In this part we want to find the biaxial strain in the (010) plane at which the density of MgCdW2O6 (Pmn2_1) reaches 9.346 g/cm³, within 0.010 g/cm³. To answer this we ran calculations with PET-OMAD-S in UPET 0.3.1. Our choice was restricted to the settings we could actually run, which were -3.6, -2.4, -1.2 and 0 %.

The first run, at 0 %, gives 9.248 g/cm³.

Since stretching a crystal usually lowers its density and our value was too low, it made sense to try -2.4 % next. That run gave 9.439 g/cm³.

The linear estimate from the last two runs is about -1.2 %. We used -1.2 %, the nearest available setting, which gives 9.340 g/cm³.

This is close enough to 9.346 g/cm³, and we are done after three runs.